At which pressure does the lattice parameter a of LaVO4 (I4_1/amd) reach 7.322 Å, within 0.005 Å? We answer this with LDA calculations in Quantum ESPRESSO 7.5. Only the settings 0, 1.5, 3 and 4.5 GPa are available for runs.

At 0 GPa, the first calculation yields 7.359 Å. It is known that pressure usually shortens the lattice parameters. The value so far is too high, so the next run uses 1.5 GPa, with a result of 7.324 Å. The deviation from the target of 7.322 Å is within the tolerance, so no further runs are needed.